Which pressure gives YScAl2N4 (Cmmm) a lattice parameter a of 6.15 Å? We accept any result within 0.01 Å. To find out, we run PET-MAD-S 1.6 calculations in UPET. Only the following settings can be chosen for a run: 0, 4, 8, 12 and 16 GPa.

We begin at 0 GPa. The first run gives 6.29 Å. The current value is too high. Here the physics helps, since pressure usually shortens the lattice parameters. The next setting is therefore 4 GPa. It gives 6.25 Å. We moved in the right direction, but not far enough. The next run is further on, at 8 GPa. It gives 6.21 Å.

We are getting closer. To reach the target, we go further, to 12 GPa. This yields 6.18 Å. Draw a straight line through the last two runs. It reaches the target at about 16.0 GPa. The nearest available setting is 16 GPa, which gives 6.15 Å. That is what we wanted. The target of 6.15 Å is reached within the tolerance, and the search ends after five runs.

Every run we made so far appears in the table below. The runs are listed from first to last.

```
pressure (GPa)  a (Å)
0                6.29
4                6.25
8                6.21
12               6.18
16               6.15
```